Screening films with (001) faces that contain nitrogen by ionisation energy

Out of 13 films with (001) faces that contain nitrogen, we look for one with an ionisation energy of 4.89 eV, within 0.10 eV, and compute the ionisation energy one candidate at a time with r2SCAN in VASP 6.6.1. The structures we start from come out of an earlier relaxation with PBEsol, not with the method used here. Earlier calculations tell us the band gap of all the candidates. Let us write them down.

```json
[
  {"candidate": "Ta3N5(001)", "crystal structure": "–", "film": "10 Å, Ta at the surface", "band gap (eV)": 1.53},
  {"candidate": "Li3AgHN(001)", "crystal structure": "–", "film": "10 Å, Ag at the surface", "band gap (eV)": 1.42},
  {"candidate": "AlNO4(001)", "crystal structure": "P2_1", "film": "7.9 Å", "band gap (eV)": 2.10},
  {"candidate": "Sc2GaN3(001)", "crystal structure": "I4/mmm", "film": "6.6 Å", "band gap (eV)": 1.38},
  {"candidate": "YScInN3(001)", "crystal structure": "–", "film": "10 Å, Y at the surface", "band gap (eV)": 0.81},
  {"candidate": "TaNO(001)", "crystal structure": "C2/m", "film": "19.2 Å", "band gap (eV)": 1.99},
  {"candidate": "AlGaInN3(001)", "crystal structure": "P2_1", "film": "9.8 Å", "band gap (eV)": 2.04},
  {"candidate": "TiMoN2O2(001)", "crystal structure": "C2/m", "film": "6.3 Å", "band gap (eV)": 1.67},
  {"candidate": "AlN(001)", "crystal structure": "rock salt", "film": "10.1 Å", "band gap (eV)": 3.84},
  {"candidate": "Ta2SbN5(001)", "crystal structure": "–", "film": "10 Å, Sb at the surface", "band gap (eV)": 0.78},
  {"candidate": "ScN(001)", "crystal structure": "rock salt", "film": "6.7 Å", "band gap (eV)": 0.50},
  {"candidate": "Li4HN(001)", "crystal structure": "–", "film": "10 Å, Li at the surface", "band gap (eV)": 1.20},
  {"candidate": "Sc2InN3(001)", "crystal structure": "–", "film": "10 Å, Sc at the surface", "band gap (eV)": 0.96}
]
```

For films with (001) faces that contain nitrogen, earlier results tell us something useful: when the band gap is larger, the ionisation energy is mostly higher too. So we let the band gap steer the search.

First up is TaNO(001). It comes out at 6.26 eV.

That lands too high. We choose Li4HN(001), which has a smaller band gap of 1.20 eV, and get 2.42 eV.

A straight line through the last two results puts the target at a band gap of about 1.71 eV. Of the crystals left, TiMoN2O2(001) comes nearest, at 1.67 eV, and gives 6.54 eV.

The linear estimate from our last two results points to a band gap of about 1.48 eV. We take Ta3N5(001), nearest at 1.53 eV, and get 4.84 eV.

That matches what we want, so this crystal is our answer.